**Tuning the density of GaIn3As2N2 (P-4m2) by biaxial strain in the (100) plane**

At which biaxial strain in the (100) plane does the density of GaIn3As2N2 (P-4m2) reach 6.09 g/cm³, within 0.01 g/cm³? I answer this question with calculations using MACE-MPA-0 in MACE 0.3.16. Calculations are available only at the following settings: -2, -1, 0, +1 and +2 %.

The first run, at 0 %, gives 5.99 g/cm³. The search has so far produced a value that is too low. As stretching a crystal usually lowers its density, the setting to try next is -2 %. Its result is 6.09 g/cm³. That is close enough to 6.09 g/cm³, and the search is complete.